At which biaxial strain in the (0001) plane would the density of Ti3Co3Si2Ge (P-6) come to 6.22 g/cm³, within 0.01 g/cm³? We answered this with PBE runs in Quantum ESPRESSO. Runs were possible only at -2, -1, 0, +1 and +2 %.

The search began at 0 %, with a result of 6.28 g/cm³. Because stretching a crystal usually lowers its density, and the value so far was too high, we moved to +1 %. It gave 6.22 g/cm³. That result lay close enough to the target of 6.22 g/cm³, so no further runs were made.